A target maximum zone-centre phonon frequency without LO shift among crystals that contain indium

Which of 12 crystals that contain indium reaches a maximum zone-centre phonon frequency without LO shift of 339 cm⁻¹, within 10 cm⁻¹? We answer this with PBE in Quantum ESPRESSO 7.5, calculating one candidate at a time. Each candidate already has a bulk modulus from earlier calculations. The table collects these values.

```json
[
  {"candidate": "InS (rock salt)", "bulk modulus (GPa)": 58},
  {"candidate": "InTe (rock salt)", "bulk modulus (GPa)": 41},
  {"candidate": "In2AsP (P-4m2)", "bulk modulus (GPa)": 54},
  {"candidate": "Al2GaInSb4 (P-42m)", "bulk modulus (GPa)": 45},
  {"candidate": "In3As2P (P3m1)", "bulk modulus (GPa)": 52},
  {"candidate": "La3InSi (Pm-3m)", "bulk modulus (GPa)": 37},
  {"candidate": "Na2InAgP2 (P-4m2)", "bulk modulus (GPa)": 42},
  {"candidate": "InSe (rock salt)", "bulk modulus (GPa)": 50},
  {"candidate": "AlGaInAs3 (P3m1)", "bulk modulus (GPa)": 57},
  {"candidate": "ScGaInN3 (P3m1)", "bulk modulus (GPa)": 186},
  {"candidate": "GaInS3 (R32)", "bulk modulus (GPa)": 77},
  {"candidate": "In2SbP (P-4m2)", "bulk modulus (GPa)": 46}
]
```

Among crystals that contain indium, a higher bulk modulus mostly goes with a higher maximum zone-centre phonon frequency without LO shift, according to earlier results. The search uses this to pick candidates.

ScGaInN3 comes first and gives a maximum zone-centre phonon frequency without LO shift of 601 cm⁻¹. That is too high, so the next candidate has a lower bulk modulus: GaInS3, at 77 GPa. It gives 334 cm⁻¹. This crystal meets the target, and the search ends.